TiFe2Si (Heusler): adjusting thickness of a film with (110) faces to reach a required quasiparticle mass enhancement

We seek the thickness of a film with (110) faces for which the calculated quasiparticle mass enhancement of TiFe2Si (Heusler) equals 1.426 within 0.010. All runs use PBEsol+DMFT in w2dynamics. The crystal structures were relaxed beforehand with r2SCAN. The DMFT results are for the paramagnetic state at 600 K. Runs can be carried out at 4, 6, 8 and 9.9 Å, and at no other setting.

We begin at 6 Å, which yields 1.490.

The value is too high. To learn which way it moves, a second run is made at 4 Å, and the result is 1.832.

The result moved in the wrong direction. A run at 8 Å, on the other side, gives 1.452.

Continuing in the same direction, the next run is at 9.9 Å, giving 1.426.

The result lies within the tolerance of the target value, and the search stops after four runs.